Among 12 crystals of space group Pm-3n, we look for one with a lattice parameter a of 4.8830 Å, to within 0.0200 Å. Each candidate is calculated in turn, with PET-OMat-S in UPET 0.3.1. The mean atomic mass is already known for every candidate, as listed below.

```
candidate  mean atomic mass (u)
Ta                        180.9
Ta3Al                     142.5
Zr3Al                      75.2
Ta3Pb                     187.5
MoGe3                      78.5
Cr3Ge                      57.2
Ta3Au                     185.0
CoMo3                      86.7
Nb3Au                     118.9
Mo3Ge                      90.1
Nb3In                      98.4
V3Ge                       56.4
```

We can use a trend from earlier results. For crystals of space group Pm-3n, the lattice parameter a is mostly larger where the mean atomic mass is higher. Our first calculation, for Ta3Pb, gives 5.3702 Å. Since the result is above the target, we pick Nb3In, with a lower mean atomic mass of 98.4 u. Result: 5.3357 Å. Too high, so we move to a lower mean atomic mass and try V3Ge (56.4 u), which gives 4.7638 Å. Drawing a straight line through the two latest results, we expect the target near a mean atomic mass of 65.2 u. We take Cr3Ge (57.2 u) and get 4.5813 Å. This goes against the rule of thumb: Cr3Ge takes us further from the target. The mean atomic mass is only part of the story, so we keep looking. Since the result is below the target, we pick Mo3Ge, with a higher mean atomic mass of 90.1 u. Result: 4.9550 Å. The last two results, joined by a straight line, suggest a mean atomic mass of about 83.8 u. Nearest among the rest is CoMo3 with 86.7 u, and it comes out at 4.8762 Å. So this is the crystal we wanted, and the search ends here.